## Searching crystals of space group R-3m for a wanted band gap

Using VASP with mBJ, candidates from 13 crystals of space group R-3m are calculated one by one until the band gap matches 1.77 eV within 0.10 eV. Structures were not relaxed with the method used here but earlier, with PBE.

Each candidate's mean atomic mass is given below. It does not need to be calculated:

```
candidate  mean atomic mass (u)
MgSiN2                       20
Pb2SeS                      131
NaLi6BiO6                    26
Li6AgBiO6                    32
CsAgF2                       70
Zr3Si3N8                     34
CsCuF2                       59
KLi6BiO6                     28
CsLi6BiO6                    34
RbLi6BiO6                    31
VO                           33
RbBiO2                       82
Sn2TeSe                     111
```

Earlier results for crystals of space group R-3m show that those with a higher mean atomic mass mostly have a smaller band gap, and this guides the choice.

The search begins with Sn2TeSe, whose band gap is 0.15 eV.

That is too low, so the next candidate should have a lower mean atomic mass: CsAgF2, with 70 u. It gives 4.03 eV.

Taking a straight line through the last two points, the target falls at a mean atomic mass of about 94 u. Nearest among the rest is RbBiO2 at 82 u, giving 1.79 eV.

That is within the tolerance, so this crystal is the answer, found after three runs.